Which of 12 sheets that contain selenium has an interlayer binding energy of 0.255 J/m², to within 0.007 J/m²? The interlayer binding energy is calculated for one candidate after another with PBE+D3(BJ) in VASP 6.6.1.

Earlier calculations already provide layer spacing for all candidates, summarised in this table.

| candidate | form | layer spacing (Å) |
|---|---|---|
| InBiTe2Se | turned 180°, Te over Se | 9.91 |
| ScSbTe2Se | parallel, Se over Te | 10.63 |
| WSeS | turned 180°, S over a hollow | 6.32 |
| HfSe2 | turned 180°, Se over a hollow | 6.28 |
| ZrSeS | parallel, Se over Se | 5.91 |
| SbAsTeSe2 | turned 180°, Se over Te | 9.58 |
| NbTeSe | turned 180°, Se over Te | 7.07 |
| Al2SeS | parallel, Se over a hollow | 8.01 |
| ScGeSbSe4 | parallel, Se over Se | 13.42 |
| MoSeS | turned 180°, S over Se | 6.79 |
| GaInSe2 | turned 180°, Se over a hollow | 8.11 |
| TaSe2 | turned 180°, Se over Se | 6.84 |

Guiding the choice is a rule from earlier results for sheets that contain selenium: as layer spacing rises, interlayer binding energy mostly falls.

The search begins with GaInSe2, which gives 0.297 J/m².

Since the result is too high, SbAsTeSe2 is chosen next for its larger layer spacing of 9.58 Å, and it gives 0.413 J/m².

That is further from the target than before, so the layer spacing of SbAsTeSe2 did not predict it well. The search continues. Since the result is too high, ScGeSbSe4 is chosen next for its larger layer spacing of 13.42 Å, and it gives 0.258 J/m².

Here the result is within the tolerance around the target 0.255 J/m², so this is the crystal sought.